We search for the biaxial strain in the (001) plane that brings the strain normal to the plane of TiTaCo12W2 (Amm2) to -0.811 % ± 0.090 %. All runs use PET-OMat-S in UPET. Calculations can be done at -1.5, -0.75, +0.75 and +1.5 % only.

At -0.75 %, the first run gives 0.464 %.
The last result is too high, and a crystal that is stretched in a plane usually gets thinner across it. The next setting is +1.5 %. It yields -0.818 %.
This value is within the tolerance of the target. The search took two runs in total.